Which of 8 crystals that contain aluminium has a minimum direct gap of 2.11 eV within 0.05 eV? Candidates are calculated one at a time with r2SCAN in the unnamed code. Structural relaxation was done separately, with PBEsol, prior to these calculations.

Each candidate's mean atomic mass is available in advance, as listed:

```
candidate     structure  mean atomic mass (u)
La2LuAlO6            Pm                 57.58
AlGaIn2As3P          Cm                 72.76
Y4AlGaIn4N10         Pm                 52.58
AlGa4SbAs4           Cm                 72.73
AlCuSe2            R-3m                 62.12
Al5In3As8            Cm                 67.42
Al2In4As3P3          Cm                 69.24
ScAl2InN4          P3m1                 33.72
```

Among crystals that contain aluminium, mean atomic mass and minimum direct gap mostly move in opposite directions in earlier results: a higher mean atomic mass goes with a smaller minimum direct gap. The search uses this.

1. Candidate 1: La2LuAlO6. Result: 3.83 eV.
2. To bring the value down, a crystal with a higher mean atomic mass is taken: AlGaIn2As3P, at 72.76 u. Its result is 0.99 eV.
3. By a linear estimate from the last two results, the target lies at a mean atomic mass near 66.77 u. Al5In3As8, at 67.42 u, is the closest remaining candidate and gives 1.48 eV.
4. A straight line through the last two results places the target at a mean atomic mass of about 60.55 u. Of the remaining candidates, AlCuSe2 is nearest, at 62.12 u, and gives 2.13 eV.

This crystal satisfies the requirement, so no further candidates are checked. Total: four runs.